Task: find the biaxial strain in the (001) plane at which the volume per atom of AuSn4 (Ccce) reaches 25.312 Å³, within 0.040 Å³. Calculations with PET-MAD-S 1.6 in UPET. Runs are available only at -1, 0, +1 and +2 %.

The first calculation, at 0 %, gives 25.583 Å³. −1 % was chosen next because stretching a crystal usually gives it more volume and the value so far is too high. It gives 25.326 Å³. The result is close enough to 25.312 Å³. Search ends.